The search looks for the biaxial strain in the (0001) plane that brings the band gap of MoSeS (P-3m1) to 0.52 eV within 0.01 eV, using LDA calculations in FLEUR. Crystal structures come from a prior relaxation with PBE+D3(BJ). The available settings are -4.5, -3, -1.5 and 0 %. Runs at other settings are not possible.

Run 1 at 0 %: 0.49 eV. The value from the first run, made at an end of the range, is too low. The settings left all lie on one side. The next run uses -1.5 % and yields 0.52 eV. That is close enough to 0.52 eV, and no further runs are made.